Calculations with LDA in GPAW were used to find the biaxial strain in its plane that brings the electron affinity of GaIn3Se3S (single layer) to 4.53 eV within 0.02 eV. Structural relaxation was carried out beforehand with PBEsol. The computed settings are restricted to -1.5, -0.75, 0, +0.75 and +1.5 %.

Starting at 0 %, the calculation gives 4.45 eV. Since the result falls short of the target and one run does not indicate the direction, a second calculation was made at -1.5 %. It yields 4.26 eV. A straight line through the last two runs reaches the target at about +0.63 %. The nearest available setting is +0.75 %, which gives 4.54 eV. This meets the target within the tolerance, so the search terminates.